Calculations with r2SCAN+D3(BJ) in VASP determine the biaxial strain in the (001) plane at which the minimum direct gap of AlB2N3 (P-4m2) comes to 3.855 eV, within 0.010 eV. The choice of setting is restricted to 0, +0.5, +1 and +1.5 %.

The search begins at 0 %, giving 3.926 eV. Since the first run, at an extreme setting, came out too high, only the settings on one side remain. Setting +1 % follows and gives 3.810 eV. A linear estimate from the last two runs puts the target near +0.61 %. The closest setting available is +0.5 %, which gives 3.882 eV. No setting meets the tolerance. The target 3.855 eV lies between the results for +0.5 % and +1 %, but neither is close enough. The nearest is +0.5 %, with 3.882 eV. Linear interpolation reaches the target at about +0.69 %.